This page records a search among 11 crystals of space group Pm for a minimum direct gap of 1.286 eV, within 0.090 eV. Each candidate is calculated in turn with PBE in CP2K.

For reference, volume per atom is listed below for all candidates, taken from calculations made earlier.

\begin{tabular}{lr}
\hline
candidate & volume per atom (Å³) \\
\hline
MoSnO5 & 14.0 \\
AlGaSbP & 25.3 \\
TiSi2SnO8 & 9.9 \\
YAl3N4 & 12.4 \\
AlIn3As2P2 & 26.6 \\
ZnAl2GeN4 & 11.3 \\
Zn6WTeN8 & 13.0 \\
GaInTeS & 31.1 \\
Cd8Te5Se3 & 34.0 \\
K2TaNbO6 & 13.3 \\
Zr3HfSe8 & 23.9 \\
\hline
\end{tabular}

Among crystals of space group Pm, a larger volume per atom has mostly been found together with a smaller minimum direct gap in earlier results. The choice of the next candidate was guided by this.

1. A first calculation for GaInTeS yields 1.125 eV.
2. The result is below the target. AlIn3As2P2, whose volume per atom is smaller (26.6 Å³), is calculated next, and 0.158 eV is obtained.
3. The rule of thumb is not followed by AlIn3As2P2, whose result lies further from the target. Other factors than the volume per atom must play a part, and the search is continued. With the result below the target, MoSnO5 is calculated next, as its volume per atom of 14.0 Å³ is smaller. This yields 1.353 eV.

With this, the sought crystal is found, and no further candidates were calculated.